The task: find, among 9 crystals that contain vanadium, a crystal whose formation energy is -0.848 eV/atom within 0.040 eV/atom. We run PBE+D3(BJ) in VASP 6.6.1, one candidate at a time.

The table shows the mean nearest-neighbour distance of every candidate, taken from earlier calculations.

```
candidate  structure  mean nearest-neighbour distance (Å)
VWTe2S2        P-6m2                                 2.55
VBiP2Br2       P-6m2                                 2.67
VMo3Se2S6         Pm                                 2.39
VBiSe4         P-6m2                                 2.71
VPt2Se6         C2/m                                 2.51
VPt3Se8         P2/m                                 2.52
VSn2S6          C2/m                                 2.47
V2CO2          I-4m2                                 1.82
VBrClO          Imm2                                 2.13
```

In earlier results for crystals that contain vanadium, the formation energy was mostly higher where the mean nearest-neighbour distance was larger. This tells us which candidate to try next.

The first calculation, for VWTe2S2, gives a formation energy of -0.544 eV/atom.

Since that is too high, we choose VMo3Se2S6, with a smaller mean nearest-neighbour distance of 2.39 Å, and obtain -0.915 eV/atom.

The linear estimate from the last two results is a mean nearest-neighbour distance of about 2.42 Å. Of those left, VSn2S6 is nearest at 2.47 Å: -0.582 eV/atom.

After three runs, the picture is this: the rule points to a mean nearest-neighbour distance somewhere from 2.39 Å to 2.47 Å, and we have no untried candidate inside that range. The nearest result came from VMo3Se2S6, with -0.915 eV/atom.